Which biaxial strain in the (001) plane brings the volume per atom of MgZnO2 (Cm) to 11.708 Å³, within 0.030 Å³? Calculations with rigid-ion Morse, carried out in LAMMPS 22 Jul 2025, settle this. Runs are possible at -3, -1.5, 0, +1.5 and +3 % and at no other setting.

The first run, at 0 %, gives 11.843 Å³. At this stage the value is too high. Because stretching a crystal usually gives it more volume, the search moves to −1.5 %. The result is 11.687 Å³.

With 11.687 Å³, the run at −1.5 % satisfies the target of 11.708 Å³. The exact target of 11.708 Å³ would lie at roughly −1.30 %, by interpolation between the runs.